We determine the share of Ge replaced by Sn at which the volume per atom of GeSb2Te3S (Cm) reaches 30.681 Å³ within 0.070 Å³, using rVV10 calculations in the unnamed plane-wave code. Calculations are available only at the following settings: 0, 33.3, 66.7 and 100 %.

Starting at 66.7 %, the calculation returns 31.659 Å³.

The value exceeds the target, and the direction of change is not yet known. A run at 100 % gives 32.087 Å³.

Since the previous step increased the deviation, the next setting is 0 %, on the other side, with 30.643 Å³.

The target is met at 0 % with 30.643 Å³, after three runs in total.

The interpolated setting for exactly 30.681 Å³ is about 2.5 %.